Using LDA in SIESTA, I searched for the pressure at which the calculated lattice parameter c of Al5AuW2 (P4/mmm) equals 8.073 Å to within 0.010 Å. Calculations can be carried out only at the following settings: 0, 5, 10 and 15 GPa.

The initial calculation at 0 GPa resulted in 8.154 Å. Given that pressure usually shortens the lattice parameters, and that the value so far was too high, the appropriate next setting was 5 GPa. At this setting I found 8.071 Å. This is close enough to 8.073 Å to fall within the tolerance, so no further runs were needed. From the runs performed, I estimate that exactly 8.073 Å corresponds to about 4.88 GPa.